A wanted bulk modulus among crystals of three elements

The search covers 12 crystals of three elements and looks for a bulk modulus of 108.44 GPa ± 9.00 GPa. Each candidate gets its own SevenNet-0 calculation in SevenNet. The table lists the volume per atom of every candidate, taken from earlier calculations.

| candidate | structure | volume per atom (Å³) |
|---|---|---|
| Ca6TiO8 | Fm-3m | 14.320 |
| TiAlCu | half-Heusler | 16.344 |
| TiTaC2 | P4/mmm | 10.762 |
| VGaO3 | R-3 | 10.396 |
| ThSbTe | P4/nmm | 30.167 |
| Cd2SnSe3 | P-3m1 | 25.103 |
| Hf5Al2C3 | R-3m | 16.059 |
| Ni2PdPt | I4/mmm | 13.347 |
| TaZnO3 | cubic perovskite | 12.781 |
| TiNbFe4 | F-43m | 12.977 |
| Zn6As3P | R-3m | 20.505 |
| TaNbN2 | P-62m | 11.021 |

The choice follows a trend seen in earlier results for crystals of three elements. Those with a larger volume per atom mostly have a lower bulk modulus. The candidate Ni2PdPt goes first and gives 210.23 GPa. Since the value is too high, we choose Zn6As3P, whose volume per atom is larger at 20.505 Å³. Its result is 62.41 GPa. The linear estimate from the last two results is a volume per atom of about 18.276 Å³. The nearest remaining candidate is TiAlCu, at 16.344 Å³, which gives 107.44 GPa. This crystal is the one the search looks for, and the search ends after three runs.